For MgF2 (fluorite), the question is which strain along [110] under uniaxial stress gives a minimum direct gap of 9.818 eV, to within 0.005 eV. It is answered with PBE0@PBE calculations in GPAW. Structures come from an earlier relaxation with PBE. The choice of setting is confined to -3, -2, -1 and 0 %.

The search starts at -2 %, which gives 9.760 eV. As the value is too low and the direction is not yet known, the next run is at 0 %. It yields 9.816 eV. The result is close enough to the target, and no further runs are needed.